### Finding the pressure for a target mean nearest-neighbour distance in Ta2HgMo (Heusler)

At which pressure does the mean nearest-neighbour distance of Ta2HgMo (Heusler) reach 2.8161 Å, within 0.0020 Å? We answer this with PBEsol calculations in VASP 6.6.1. Runs are only possible at the settings 0, 4, 8 and 12 GPa.

A first run at 0 GPa yields 2.8320 Å. The value so far is too high. Since pressure usually brings the atoms closer together, the next setting is 4 GPa, which gives 2.8150 Å. This meets the target of 2.8161 Å within tolerance, and the search ends after two runs in total. An interpolation between the runs puts the exact value of 2.8161 Å at about 3.74 GPa.